## Finding the pressure that gives Al2B2AsN3 (Pmm2) a chosen effective electron mass

The aim is to find the pressure at which Al2B2AsN3 (Pmm2) has an effective electron mass of 0.192 mₑ, within 0.010 mₑ. The runs were made with rVV10 in the unnamed code. Runs are possible at 0, 2, 4 and 6 GPa, and not at any setting in between.

A first run is made at 0 GPa. It gives 0.406 mₑ.

The first run used a setting at one end of the available range, and its result was too high. Only settings on one side of it remain, so the next run uses 2 GPa, which gives 0.315 mₑ.

Following a straight line through the last two runs, the target lies near 4.7 GPa. The next run uses 4 GPa, the nearest setting, and gives 0.253 mₑ.

The last two results, joined by a straight line, reach the target at about 6.0 GPa. A run at 6 GPa, the nearest setting, gives 0.199 mₑ.

This is close enough to the target to fall within the tolerance, and the search finishes with four runs.